We look for the biaxial strain in the (001) plane at which PrYAl4 (F-43m) has a volume per atom of 21.8 Å³, within 0.1 Å³. The runs use MACE-MPA-0 in MACE. The available settings are -2, -1, 0, +1 and +2 %. No other settings can be run.

Starting at +1 % yields 21.5 Å³.

The current value is too low, and stretching a crystal usually gives it more volume. We therefore try +2 % and get 21.9 Å³. That matches 21.8 Å³ within the tolerance, and the search is done.